MgO (rock salt): the pressure that gives a chosen bulk modulus

At which pressure does the bulk modulus of MgO (rock salt) come to 159.6 GPa? The tolerance is 0.9 GPa. Runs are done with PBE in VASP 6.6.1. The choice is limited to 0, 1.5, 3 and 4.5 GPa. Runs at other settings are not possible.

First setting 0 GPa. The value comes out as 152.9 GPa.
An extreme setting was used for the first run. The value it gave was too low. The search can only move one way from there. 1.5 GPa came next. It gave 159.1 GPa.
The target was 159.6 GPa. This result is within the tolerance. No further runs are needed.